**Searching over strain along [110] under uniaxial stress for a target transverse strain in AlGa4Co5 (P4/mmm)**

The aim here is to find the strain along [110] under uniaxial stress that gives AlGa4Co5 (P4/mmm) a transverse strain of 0.227 %, within 0.040 %. I ran the calculations with HSE06 in the unnamed code. Runs can be done at -1.5, -0.75, +0.75 and +1.5 % and at no other setting.

At -1.5 %, the first run gave 0.433 %. The value so far is too high. Since a crystal that is stretched in one direction usually shrinks across it, I moved to -0.75 %, which gave 0.216 %. Since this lies within the tolerance, no further runs were needed. The search took two runs in total.